Search over pressure for a target elastic constant C11 in Pb (fcc)

The following runs, performed with PBEsol in VASP 6.6.1, seek the pressure that brings the elastic constant C11 of Pb (fcc) to 60.1 GPa, with a tolerance of 1.0 GPa. Calculations are available only at the following settings: 0, 1, 2 and 4 GPa.

The initial setting is 0 GPa, and the corresponding result is 55.4 GPa. At the extreme setting used first, the value was too low. This leaves only the settings on one side to be tried. The run at 1 GPa gives 60.3 GPa. The result is within the tolerance, so no further run is needed. In total, two runs were made.